Using vdW-DF-cx in VASP, we look for the biaxial strain in the (0001) plane at which BN (P6_3/mmc) has a minimum direct gap of 4.668 eV, give or take 0.010 eV. The settings we can compute are limited to -3, -2, -1 and 0 %.

Our first run is at 0 % and gives 4.515 eV. A first run at the outermost setting gave a value that was too low. The only way to go from there is toward the other end, so we tried −2 % next and got 4.671 eV. That falls within the tolerance, which finishes the search after two runs.